This memo records a search for the thickness of a film with (110) faces at which InAs (zinc blende) has a minimum direct gap of 0.60 eV, within 0.01 eV, using PBE in GPAW. Structural relaxation was done separately, with PBEsol, prior to these calculations. The accessible settings are limited to 6.5, 8.6, 10.8 and 12.9 Å.

The first run, at 6.5 Å, gives 0.89 eV. The first run used an end setting of the range and the result was too high. Only settings on one side remain. The next run uses 8.6 Å, which gives 0.88 eV.

The result moved toward the target but did not reach it, so the search continues to 10.8 Å, which gives 0.68 eV. The step was too small. Going further, to 12.9 Å, gives 0.60 eV. This satisfies the tolerance, so no further runs are needed. Total: four runs.

Runs described above, in the order in which they were made:

| thickness (Å) | minimum direct gap (eV) |
|---|---|
| 6.5 | 0.89 |
| 8.6 | 0.88 |
| 10.8 | 0.68 |
| 12.9 | 0.60 |